Among 13 crystals that contain sodium, one with a density of 6.712 g/cm³ to within 0.300 g/cm³ is sought. Each candidate in turn is calculated with PBE in VASP 6.6.1.

The mean atomic mass of each candidate is already known and is listed below.

```
candidate	mean atomic mass (u)
NaCa3Hg (Pm-3m)	68.76
NaCuH4 (P-1)	15.09
NaOs (P2_1/m)	106.61
NaIr (CsCl type)	107.61
NaS6 (Pm-3m)	30.76
Na3Be2GaSb3 (P6/mmm)	58.00
NaSrYWO6 (F-43m)	47.94
NaRu (WC type)	62.03
Cs2Na (cubic Laves)	96.27
NaRu3W4 (Im-3m)	132.69
NaWSe3 (Cmmm)	88.75
Na5ZrO2 (P-4m2)	29.77
NaSr (R-3m)	55.30
```

The choice of candidates rests on earlier results for crystals that contain sodium: in these, a higher mean atomic mass usually comes with a higher density.

NaOs is taken first, with a result of 7.110 g/cm³.

The value exceeds the target, so the search moves to a lower mean atomic mass, taking NaWSe3 (88.75 u). Its result is 6.851 g/cm³.

With this result the search is complete after two runs, and this crystal is the one sought.